**Search over biaxial strain in the (001) plane for a target volume per atom in Zn2AgBiO4 (Pmc2_1)**

This section determines the biaxial strain in the (001) plane that gives Zn2AgBiO4 (Pmc2_1) a volume per atom of 14.053 Å³, within 0.040 Å³, from PBEsol calculations in VASP 6.6.1. The available settings are limited to 0, +1.5, +3 and +4.5 %.

The first run, at 0 %, gives 13.493 Å³.

The current value is too low. Since stretching a crystal usually gives it more volume, the next run uses +3 % and gives 14.047 Å³.

The search therefore ends after two runs, since the result falls within the tolerance.